The target for Zn5Te4Se (I-4) is a surface energy of 0.505 J/m², within 0.006 J/m². The setting to find is the thickness of a film with (100) faces, and PBEsol calculations in Quantum ESPRESSO 7.5 are used for it. Calculations can be done at 4.7, 9.5, 14.2 and 18.9 Å and at no other setting.

At 9.5 Å, the result is 0.620 J/m². That is too high. One run alone does not tell which way to go, so the next is at 18.9 Å. It gives 0.628 J/m². That moved the wrong way. We switch to the other side and try 4.7 Å, which gives 0.502 J/m². This meets the target, and we stop.